The search is for a crystal among 10 crystals that contain silicon whose band gap is 4.6 eV, within 0.2 eV. Candidates are calculated one at a time with PBEsol in CP2K. Before these calculations, the structures were relaxed with PBE.

The following table gives the known mean atomic mass of every candidate.

| candidate | structure | mean atomic mass (u) |
|---|---|---|
| NiPt2IrSi4 | Pm | 94.2 |
| Mg2ZrSiO6 | R3 | 26.4 |
| SiGeO4 | C222_1 | 27.5 |
| ZrTiSi2Ge2 | F222 | 56.8 |
| Hf2SiGeO8 | C2/m | 48.8 |
| ZrTiSi2O8 | I-4 | 26.9 |
| Si3Ge3Sn4 | Imm2 | 77.7 |
| HfTiSi8C10 | Cm | 28.6 |
| SnSiO4 | P-6m2 | 35.1 |
| SiC | P3m1 | 20.0 |

Earlier results for crystals that contain silicon show that those with a higher mean atomic mass mostly have a smaller band gap. This relation guides the choice among the candidates.

First, NiPt2IrSi4 is calculated. Its band gap comes out as 0.0 eV.

To raise the value, a crystal with a lower mean atomic mass is needed. Mg2ZrSiO6, with 26.4 u, gives 4.6 eV.

It is thus the crystal that was looked for.